Among 12 crystals of space group P3m1 that contain fluorine, which one has a band gap of 7.3 eV, within 0.3 eV? I find out with PBEsol calculations in Quantum ESPRESSO 7.5, one crystal at a time. From earlier calculations I already know the formation energy of every candidate:

| candidate | formation energy (eV/atom) |
|---|---|
| CsKHfF6 | −3.4645 |
| MgCuNF | −0.6641 |
| MgZnNF | −1.0583 |
| CsRbHfF6 | −3.4785 |
| CsNaSnF6 | −2.6746 |
| CsRbSnF6 | −2.7700 |
| CsKSnF6 | −2.7547 |
| ZnCdNF | −0.5820 |
| CsTlSnF6 | −2.5010 |
| LaYCF | −1.5457 |
| CsTiTlF6 | −3.0239 |
| CsHfTlF6 | −3.2082 |

In earlier results for crystals of space group P3m1 that contain fluorine, the formation energy and the band gap mostly move in opposite directions: a higher formation energy usually means a smaller band gap. I let this guide the search.

Starting with CsHfTlF6, I find 5.9 eV.

The result is below the target. I therefore choose CsRbHfF6, with a lower formation energy of −3.4785 eV/atom, and get 7.3 eV.

With this result I have found the crystal I was looking for.